The share of Hf replaced by Zr at which the lattice parameter c of Hf2Si3Ge (C2) reaches 5.1558 Å, within 0.0020 Å, is determined from PBEsol calculations performed with GPAW. No settings other than 0, 25, 50, 75 and 100 % were available for the calculations.

A value of 5.1275 Å results from the initial calculation at 0 %.

The value from the first run at an extreme setting was found to be too low, which left settings on one side only. 50 % was taken next and gave 5.1457 Å.

A straight line through the last two runs reaches the target at about 78 %. The nearest available setting, 75 %, gives 5.1551 Å.

With this value, the target of 5.1558 Å is reached within the tolerance after three runs, and the search was stopped.